Which of these 10 crystals of two elements has a volume per atom of 28.4 Å³, within 0.7 Å³? We find out by calculating volume per atom for one candidate after another with HSEsol in VASP 6.6.1. For guidance, this is the known mean atomic mass of each candidate:

| candidate | mean atomic mass (u) |
|---|---|
| GaSb (zinc blende) | 96 |
| SnTe (rock salt) | 123 |
| CdO (rock salt) | 64 |
| HgSe (zinc blende) | 140 |
| BN (zinc blende) | 12 |
| AlPt (CsCl type) | 111 |
| ZnS (zinc blende) | 49 |
| SiC (zinc blende) | 20 |
| GaAs (zinc blende) | 72 |
| BeTe (zinc blende) | 68 |

Earlier results for crystals of two elements show that those with a higher mean atomic mass mostly have a larger volume per atom. We can use that to guide the choice. The first candidate is SiC, which gives 10.2 Å³. Too low. Next is AlPt, whose mean atomic mass is higher at 111 u, and it gives 14.2 Å³. This is too low. A crystal with a higher mean atomic mass is next. This is HgSe, with a mean atomic mass of 140 u. It gives 28.7 Å³. So the search stops here: this crystal is the one, found after three runs.